The elastic constant C12 of crystals of space group R3m that contain phosphorus and the search for a wanted value

This section searches 12 crystals of space group R3m that contain phosphorus for one with an elastic constant C12 of 47.7 GPa, to within 1.0 GPa. Candidates are calculated one at a time with PBEsol in VASP.

The following table collects the formation energy of every candidate, taken from earlier calculations.

```
candidate,formation energy (eV/atom)
AgBiPI,-0.09
In5Sb3P2,-0.07
GaIn4Sb2P3,-0.08
Al5As3P2,-0.48
Al4PN3,-1.03
Ga2AsP,-0.35
AlInSbP,-0.19
InBPN,-0.23
Ga5As2P3,-0.36
In2AsP,-0.19
AlGa4P5,-0.44
Al2AsP,-0.50
```

For crystals of space group R3m that contain phosphorus, it is known from earlier results that the formation energy and the elastic constant C12 mostly move in opposite directions: those with a higher formation energy tend to have a lower elastic constant C12. This served as a guide in choosing. For In5Sb3P2, the first candidate, the elastic constant C12 is 35.1 GPa. The value falls short of the target, and the search therefore moves to a lower formation energy. For Ga2AsP, with a formation energy of -0.35 eV/atom, the result is 45.1 GPa. By a linear estimate from the last two runs, the target lies at a formation energy of about -0.42 eV/atom. The calculation for the nearest remaining candidate, AlGa4P5 with -0.44 eV/atom, gives 51.3 GPa. The last two results define a straight line that reaches the target at a formation energy of about -0.39 eV/atom. Of the candidates not yet calculated, Ga5As2P3 (-0.36 eV/atom) is closest, and its result is 46.4 GPa. Within the four runs that were made, no crystal reached the target. The remaining window for the formation energy, bounded by -0.44 eV/atom below and -0.36 eV/atom above, follows from the results and from the rule that directed the search, and none of the untried candidates lies inside it. The nearest value obtained was that of Ga5As2P3, 46.4 GPa.